**Picking a crystal by longitudinal speed of sound from crystals that contain oxygen**

I look among 14 crystals that contain oxygen for one with a longitudinal speed of sound of 3.60 km/s, to within 0.20 km/s. Each candidate is calculated in turn with vdW-DF-cx in SIESTA. The candidates with their known mean atomic mass:

| candidate | structure | mean atomic mass (u) |
|---|---|---|
| ZnO | wurtzite | 41 |
| TiO2 | I4_1/amd | 27 |
| TiPbSO2 | P4/mmm | 64 |
| BaCaNb2O6 | Fm-3m | 46 |
| BaSrHfTiO6 | F-43m | 55 |
| InWO4 | Cmmm | 60 |
| ZnO | P4_2/mnm | 41 |
| Li2BiSbO6 | R3 | 44 |
| ZnO | zinc blende | 41 |
| Ba2CuO2F | R-3m | 65 |
| Ca3PbO | Pm-3m | 69 |
| Ba3PbO | Pm-3m | 127 |
| Li2TaSbO6 | R3 | 41 |
| ZrO2 | P4_2/nmc | 41 |

My choice follows earlier results for crystals that contain oxygen, in which a higher mean atomic mass mostly came with a lower longitudinal speed of sound.

1. First candidate: ZnO (P4_2/mnm). Its longitudinal speed of sound comes out as 5.97 km/s.
2. That is above the target. I move to a higher mean atomic mass and take Ba2CuO2F (65 u), which gives 3.57 km/s.

It matches 3.60 km/s within the tolerance, so this is the crystal I wanted.